Exercise: at which share of Ta replaced by Nb does the formation energy of Ta5VN6 (P-6) reach -0.969 eV/atom, within 0.004 eV/atom? Calculations with MACE-MPA-0 in MACE answer this. Only the settings 0, 20, 60, 80 and 100 % can be used for runs.

We begin at 0 % and obtain -0.979 eV/atom.

Result of the first run: too low, at the end of the range. Hence the search continues on the one remaining side, with 60 %, which gives -0.931 eV/atom.

By a straight line through the last two runs, the target lies at about 13 %. Running 20 %, the closest available, yields -0.969 eV/atom.

The result meets the target -0.969 eV/atom within the tolerance, so no further run is needed.